### Screening crystals of space group Cmmm for a given band gap

Which of 11 crystals of space group Cmmm has a band gap of 3.926 eV, within 0.100 eV? I calculate the band gap one candidate at a time with HSE06@PBE in GPAW. The geometries come from an earlier relaxation with r2SCAN.

Known values of the mean atomic mass for the candidates:

\begin{tabular}{lr}
\hline
candidate & mean atomic mass (u) \\
\hline
HgPt3O6 & 88.2 \\
Bi4TeSeO4 & 110.6 \\
YNbO4 & 41.0 \\
ZnPt3O6 & 74.7 \\
PbBrCl & 107.5 \\
LaNbO4 & 49.3 \\
HfSn2Pb3O9 & 78.8 \\
GeSnO4 & 42.6 \\
CdPt3O6 & 79.4 \\
TaNbAl2O8 & 38.0 \\
HfSiO4 & 45.1 \\
\hline
\end{tabular}

Among crystals of space group Cmmm, a higher mean atomic mass has mostly gone with a smaller band gap in earlier results. This guides which candidate I try next.

I start with YNbO4, which gives 4.294 eV. That is too high, so I turn to a crystal with a higher mean atomic mass: LaNbO4, at 49.3 u. It gives 3.933 eV. It matches the target of 3.926 eV, and I stop after two runs.